We have 13 films that contain silicon, and we want the one whose work function comes to 4.138 eV, give or take 0.030 eV. Each candidate gets its own LDA calculation in CP2K. Earlier calculations give us the mean nearest-neighbour distance of every candidate, as listed here:

```
candidate       crystal structure                    film  mean nearest-neighbour distance (Å)
ZrSiGe(110)                  F222                   6.6 Å                                2.562
Ni2SiGe(010)               P2_1/m                   5.0 Å                                2.236
TiNiSi4(11-20)               R-3m                   9.1 Å                                2.304
Ni3Si2Ge(001)                   –  8 Å, Ge at the surface                                2.256
TiMoSi4(110)                 F222                   4.0 Å                                2.516
TiSi2(001)                   Fddd                   6.4 Å                                2.508
Zr3Si2(100)                P4/mbm                   7.1 Å                                2.588
MoSiGe(110)                  I4mm                  11.5 Å                                2.544
TiNiSi2(100)               Pmn2_1                   7.6 Å                                2.351
AlNi3Si2(100)                   –  8 Å, Al at the surface                                2.256
CoSi2(11-20)            CdI2 type                   4.2 Å                                2.229
Si2Sn(110)               I4_1/amd                   7.0 Å                                2.460
ZrTiSi3Ge(100)                 C2                   4.3 Å                                2.473
```

Earlier results for films that contain silicon show that those with a larger mean nearest-neighbour distance mostly have a smaller work function, and we use this to guide the choice.

First up is CoSi2(11-20), with a work function of 4.797 eV.

The result exceeds the target. The next choice, TiMoSi4(110), has a larger mean nearest-neighbour distance of 2.516 Å and gives 4.613 eV.

Too high. ZrSiGe(110), whose mean nearest-neighbour distance is 2.562 Å, is larger in mean nearest-neighbour distance and gives 4.120 eV.

This is the one, so we stop the search here.